# The biaxial strain in the (111) plane at which ZnO (zinc blende) reaches a given mean nearest-neighbour distance

The runs below search for the biaxial strain in the (111) plane that gives ZnO (zinc blende) a mean nearest-neighbour distance of 1.985 Å, allowing 0.001 Å either way. They were done with PET-OMAD-S in UPET. Within this data set, results can only be looked up at 0, +1.5, +3 and +4.5 %.

A first run is made at 0 %. It gives 1.971 Å. So far the value is too low. It is known that stretching a crystal usually moves its atoms apart. This points to +1.5 % as the next setting, and the run there gives 1.980 Å.

The last two runs define a straight line that meets the target at about +2.3 %. The nearest setting available is +3 %, where the calculation gives 1.985 Å. This meets the target of 1.985 Å within the tolerance. The search took three runs in total.

The runs described above are summarised in the table below, in the order in which they were performed.

| strain (%) | mean nearest-neighbour distance (Å) |
|---|---|
| 0 | 1.971 |
| 1.5 | 1.980 |
| 3 | 1.985 |